The task is to find, among 11 crystals of space group P-6m2, one with a mean nearest-neighbour distance within 0.030 Å of 2.140 Å. Each candidate requires a separate LDA calculation in GPAW 26.7.0.

Known mean atomic mass of the candidates:

<table>
<tr><th>candidate</th><th>mean atomic mass (u)</th></tr>
<tr><td>CrWP2I2</td><td>91.93</td></tr>
<tr><td>NbSbS4</td><td>57.15</td></tr>
<tr><td>Ag3Ge</td><td>99.06</td></tr>
<tr><td>BaCuAs</td><td>91.93</td></tr>
<tr><td>InBPN</td><td>42.65</td></tr>
<tr><td>Ti2Nb3N5</td><td>44.45</td></tr>
<tr><td>BaAuAs</td><td>136.41</td></tr>
<tr><td>BaAgAs</td><td>106.71</td></tr>
<tr><td>Os7Re</td><td>189.73</td></tr>
<tr><td>SiGe</td><td>50.36</td></tr>
<tr><td>VRuGe</td><td>74.88</td></tr>
</table>

Rule from earlier results, limited to crystals of space group P-6m2: a higher mean atomic mass mostly goes with a larger mean nearest-neighbour distance. This rule guides the choice.

BaCuAs is calculated first. Its mean nearest-neighbour distance is 2.739 Å.

The value is above the target, which calls for a lower mean atomic mass. Ti2Nb3N5, at 44.45 u, gives 2.156 Å.

This is the crystal sought. The search is complete after two runs.